Here I try to find, out of 11 crystals of space group C2 that contain molybdenum, one whose transverse speed of sound is 3.04 km/s within 0.04 km/s. Each candidate is calculated separately with PET-OMat-S in UPET.

Earlier calculations provide the mean nearest-neighbour distance for each candidate, as follows.

| candidate | mean nearest-neighbour distance (Å) |
|---|---|
| VCo2Ni2Mo | 2.52 |
| Ta2Mo8Si3Ge3 | 2.55 |
| W2Mo4Si3 | 2.41 |
| Al3Mo3Si2Ge | 2.59 |
| V2Mo8Si3Ge3 | 2.53 |
| VCoNi3Mo | 2.53 |
| TaAl2W3Mo2 | 2.58 |
| Al3Mo3SiGe2 | 2.60 |
| VCo3NiMo | 2.51 |
| W2MoSi4Ge2 | 2.58 |
| TaVMo8Si3Ge3 | 2.55 |

My choice was guided by earlier results for crystals of space group C2 that contain molybdenum. In these, a larger mean nearest-neighbour distance mostly comes with a higher transverse speed of sound.

The first candidate is Al3Mo3SiGe2, with a transverse speed of sound of 3.83 km/s. To bring the value down, I pick VCo3NiMo, with a smaller mean nearest-neighbour distance (2.51 Å), and get 3.07 km/s. This is the crystal I was looking for.